Which of 11 crystals that contain phosphorus has a volume per atom of 44.397 Å³, within 0.300 Å³? To answer this, PBE+D3 calculations are run in CP2K on one candidate after another.

For all candidates the mean atomic mass is available in advance, as shown below.

```
candidate          mean atomic mass (u)
Al2Ga2Sb2AsP (Pm)                 67.85
AlIn2AsP2 (P3m1)                  65.58
In2BAsP2 (I-4m2)                  62.89
La5PN4 (C2/m)                     78.16
Sr4P2O (I4/mmm)                   61.20
Ba2SbPO6 (Fm-3m)                  52.34
AlGa2As2P (I-4m2)                 57.87
SrPbPI (Pmm2)                    113.17
Al5B2As5P2 (R3m)                  42.36
AlP (zinc blende)                 28.98
CdSnAsP (R3m)                     84.25
```

For crystals that contain phosphorus, it is known from earlier results that the mean atomic mass and the volume per atom mostly rise together: those with a higher mean atomic mass tend to have a larger volume per atom. This served as a guide in choosing. For AlIn2AsP2, the first candidate, the volume per atom is 25.072 Å³. As this is below the target, the next candidate is SrPbPI, whose mean atomic mass of 113.17 u is higher. Its calculation yields 44.273 Å³. This crystal is therefore the one that was sought, found after two runs.